Problem: find the biaxial strain in the (001) plane for which the mean nearest-neighbour distance of Si3Ge4Sn (P-43m) is 2.4429 Å, within 0.0020 Å. Method: calculations with MACE-MPA-0, carried out in MACE. Calculations can only be carried out at the following settings: -2, -1, 0, +1 and +2 %.

At 0 %, the first calculation gives 2.4512 Å. It is known that stretching a crystal usually moves its atoms apart. Since the value so far is too high, this points the search toward −1 %, and that setting gives 2.4427 Å. That result is close enough to 2.4429 Å, and the search stops after two runs.